What pressure brings the mean nearest-neighbour distance of WTeS (R3m) to 2.534 Å, within 0.001 Å? This was settled by calculations with vdW-DF-cx, using SIESTA 5.4.2. The settings at which runs are possible are limited to 0, 1, 2 and 4 GPa.

A value of 2.541 Å was obtained from the first run, at 0 GPa. It is known that pressure usually brings the atoms closer together. With the current value too high, the search was therefore moved to 1 GPa, where 2.537 Å was found.

From a straight line through the last two runs, the target is expected at about 1.8 GPa. The closest available setting is 2 GPa, and it gave 2.534 Å. The target of 2.534 Å is met within the tolerance, so no further runs were needed.